At what biaxial strain in the (0001) plane does SiC (P6_3mc) reach a volume per atom of 10.09 Å³, within 0.02 Å³? I worked it out with Tersoff calculations in LAMMPS 22 Jul 2025. My runs are limited to -2.4, -1.6, -0.8 and 0 %, with nothing in between.

At -1.6 % the first calculation gives 9.80 Å³. At this point the value is too low. Since stretching a crystal usually gives it more volume, I moved to 0 %, which gave 10.09 Å³. Since this is within the tolerance, I ended the search here.